At which biaxial strain in the (100) plane does TiSiO4 (I4_1md) reach a mean nearest-neighbour distance of 1.8229 Å, within 0.0020 Å? We determine this by rigid-ion Morse calculations with LAMMPS 22 Jul 2025. In this protocol, the allowed settings are fixed to -1.5, -0.75, 0, +0.75 and +1.5 %. Intermediate settings cannot be run.

The first run, at 0 %, gives 1.8386 Å. Known from physics: stretching a crystal usually moves its atoms apart. With the current value too high, the search moves to -0.75 % and obtains 1.8308 Å. The last two runs, joined by a straight line, point to roughly -1.51 %. At -1.5 %, the nearest setting available, the result is 1.8216 Å. The result is within the tolerance, which completes the search. In total we made three runs.

For reference, all runs are collected in the following table in the order they were carried out.

\begin{tabular}{lr}
\hline
strain (\%) & mean nearest-neighbour distance (Å) \\
\hline
0 & 1.8386 \\
-0.75 & 1.8308 \\
-1.5 & 1.8216 \\
\hline
\end{tabular}